### Tuning the minimum direct gap of HfZn2GeO6 (R3) by biaxial strain in the (0001) plane

Goal: a minimum direct gap of 3.05 eV (within 0.01 eV) for HfZn2GeO6 (R3), reached by changing the biaxial strain in the (0001) plane. Calculations were done with PBEsol in SIESTA. Only the settings -0.8, 0, +0.8 and +1.6 % were available for the runs.

We started at 0 %, which gave 2.97 eV. The value fell short of the target. To find the direction, we added a run at +1.6 % and obtained 2.81 eV.

The last two runs, joined by a straight line, pointed to about -0.80 %. The next run was at -0.8 %, the nearest available setting, and gave 3.05 eV. It lay within the tolerance, and the search stopped there.